Using SIESTA with LDA, we locate the pressure at which ReMoS4 (P-3m1) reaches a volume per atom of 16.38 Å³ to within 0.02 Å³. The available settings are limited to 0, 0.5, 1 and 2 GPa.

A first run at 1 GPa gives a value of 16.27 Å³. The current value is too low. Since pressure lowers the volume per atom, the next run uses 0.5 GPa and gives 16.38 Å³. This satisfies the tolerance, and the search concludes.